# Dependence of the film height of Sb2S3 (single layer) on biaxial strain in its plane

Calculations with PBEsol+D3 in SIESTA 5.4.2 serve to find the biaxial strain in its plane that brings the film height of Sb2S3 (single layer) to 6.472 Å, to within 0.007 Å. Calculations are available only at -1, -0.5, 0, +0.5 and +1 %, so the answer must be chosen from these settings.

A first calculation at 0 % yields 6.541 Å. With the value above the target and no slope available from one run, a second run is made at -0.5 %, giving 6.574 Å.

A straight line through the last two runs reaches the target near +1.05 %. The nearest available setting, +1 %, gives 6.475 Å. This meets the target of 6.472 Å within the tolerance, and no further runs are needed.